### Screening of crystals of two elements by density

Calculations with PBEsol in VASP were performed for one candidate at a time, in order to identify among 10 crystals of two elements one whose density is 9.009 g/cm³, within 0.400 g/cm³.

For all candidates, the mean atomic mass is known in advance, as listed below.

<table>
<tr><th>candidate</th><th>mean atomic mass (u)</th></tr>
<tr><td>Cr3Ge (Pm-3n)</td><td>57.2</td></tr>
<tr><td>PtGe (wurtzite)</td><td>133.9</td></tr>
<tr><td>PtGe4 (P4/nbm)</td><td>97.1</td></tr>
<tr><td>K2S3 (Cmc2_1)</td><td>34.9</td></tr>
<tr><td>Li2Pd (P6/mmm)</td><td>40.1</td></tr>
<tr><td>Ta3Pt4 (I4/mmm)</td><td>189.0</td></tr>
<tr><td>ScSe (NiAs type)</td><td>62.0</td></tr>
<tr><td>LiI (Cmcm)</td><td>66.9</td></tr>
<tr><td>BaTl2 (P6_3/mmc)</td><td>182.0</td></tr>
<tr><td>LuF3 (ReO3 type)</td><td>58.0</td></tr>
</table>

Among crystals of two elements, a higher mean atomic mass has been found in earlier results to go mostly with a higher density, and the choice of candidates was guided accordingly.

The first candidate is K2S3, whose density was calculated as 2.214 g/cm³.

A crystal with a higher mean atomic mass was needed after this low value, and PtGe4, at 97.1 u, was calculated, giving 9.163 g/cm³.

This crystal is thus the one that was looked for, and no further candidates were calculated.